Goal: a minimum direct gap of 3.96 eV (tolerance 0.01 eV) for SiC (wurtzite), by adjusting the pressure. Method: LDA in the unnamed code. Only the settings -2, -1, 0, 0.9, 2.1, 4.5, 9, 15 and 30 GPa are open to me for calculations.

At 0 GPa, the first result was 3.92 eV. The value is below the target. To find the direction, I tried -1 GPa, which gave 3.91 eV. The linear estimate from the two latest runs is 4.00 GPa. Taking the nearest setting, 4.5 GPa, I obtained 3.96 eV. The result lies within the tolerance of the target, so no further runs are needed.